Screening crystals that contain calcium for a chosen longitudinal speed of sound

The task is to find, among 10 crystals that contain calcium, a crystal with a longitudinal speed of sound of 4.58 km/s, give or take 0.10 km/s. We compute the candidates one by one with MACE-MPA-0 in MACE. Here is the mean nearest-neighbour distance of each candidate, taken from earlier calculations.

```
candidate    structure  mean nearest-neighbour distance (Å)
SrCaMg2O8          P-1                               1.7517
SrCaZr2O6         Pmm2                               2.1455
Ca2HfGeO6        Fm-3m                               2.0834
CaMgCr4O8        F-43m                               2.0316
CaNbAsO6          P312                               1.9461
SrCaRu2O6         Amm2                               2.1101
Ca4ZnO5           I4/m                               2.3055
CaSnO3             R-3                               2.1282
BaSr2CaSb2O       I4mm                               2.8284
Ca2ZrHfS6       Pmc2_1                               2.5828
```

Earlier results for crystals that contain calcium show that a larger mean nearest-neighbour distance mostly goes with a lower longitudinal speed of sound. This guides the choice. We calculate SrCaMg2O8 first and get 6.75 km/s. Too high. Next is SrCaZr2O6, whose mean nearest-neighbour distance is larger, at 2.1455 Å. The result is 6.31 km/s. Since the result is too high, the next candidate has a larger mean nearest-neighbour distance: Ca2ZrHfS6, at 2.5828 Å, giving 4.61 km/s. That matches 4.58 km/s. The search ends after three runs.